## Adjustment of the biaxial strain in the (001) plane to reach a chosen in-plane stress for TaNbO5 (Pm)

This workflow searches for the biaxial strain in the (001) plane that brings the in-plane stress of TaNbO5 (Pm) to 3.349 GPa (tolerance 0.600 GPa). Each run is a PET-OMAD-S calculation in UPET. The permitted settings are fixed at -1.6, -0.8, +0.8 and +1.6 %, and no other values can be requested.

The search begins with a run at -1.6 %. The result is -5.321 GPa. Because more stretching needs more tensile stress and the current value is too low, the workflow selects +0.8 % as the next setting. It returns 3.447 GPa. The result is close enough to 3.349 GPa, and the search stops here after two runs. For reference, interpolating between runs places exactly 3.349 GPa at around +0.773 %.